Which of the crystals that contain gallium has the wanted formation energy?

The aim is to find, among 12 crystals that contain gallium, a crystal whose formation energy is -2.1190 eV/atom within 0.0900 eV/atom. We calculate one candidate after another, using SevenNet-0+D3(BJ) in SevenNet. For each candidate, the mean nearest-neighbour distance is available from previous calculations and is listed below.

| candidate | mean nearest-neighbour distance (Å) |
|---|---|
| GaTlBi2O6 (P-6m2) | 2.135 |
| ScGa2BiO6 (R3) | 2.008 |
| AlGaSbP (I2_12_12_1) | 2.439 |
| AlGaSbAs (Cm) | 2.505 |
| GaInO3 (R-3) | 1.997 |
| Ga3As2P (I-4m2) | 2.410 |
| Ga3Tl3TeSe5 (Cm) | 2.529 |
| Ga8Se5S3 (P3m1) | 2.420 |
| Sc2AlGaO6 (R3) | 1.941 |
| Al2GaInO6 (R3) | 1.914 |
| Ga4TeSeS2 (P3m1) | 2.438 |
| SrCa2Ga3Ge3H3 (R3) | 2.101 |

Among crystals that contain gallium, a larger mean nearest-neighbour distance has mostly gone together with a higher formation energy in earlier results. This helps us decide which candidate to try.

Our first choice is AlGaSbAs. Its formation energy is -0.2352 eV/atom. The value is too high. ScGa2BiO6 has a smaller mean nearest-neighbour distance, namely 2.008 Å, so it comes next, giving -2.1695 eV/atom. The value agrees with the target within the tolerance, and the search is complete after two runs.